For Sr2HfMnO6 (P4/mmm), we look for the strain along [100] under uniaxial stress that brings the density to 6.213 g/cm³, within 0.008 g/cm³. Each run uses SevenNet-l3i5 in SevenNet. The runs are limited to 0, +1.5, +3 and +4.5 %, and nothing in between.

We begin with 0 %, which gives 6.382 g/cm³.

Right now we are too high. Here the physics helps: stretching a crystal usually lowers its density. That points us to +1.5 %, which gives 6.327 g/cm³.

If we draw a straight line through the last two points, it reaches the target near +4.6 %. We run the closest available setting, +4.5 %, and get 6.216 g/cm³.

We are within the tolerance now, so we can stop. In total it takes three runs.